Target: an in-plane stress of 2.07 GPa ± 0.20 GPa for Al2Ge2Te5 (P-3m1). Parameter varied: biaxial strain in the (0001) plane. Method: rev-vdW-DF2, VASP 6.6.1. The protocol allows calculations at -2.4, -1.2, +1.2 and +2.4 % and at no intermediate or further settings.

First setting: +1.2 %. Result: 1.08 GPa.

At this stage the result is too low, and more stretching needs more tensile stress. Setting +2.4 % is therefore run next. It gives 2.07 GPa.

This is within the tolerance, and the search ends.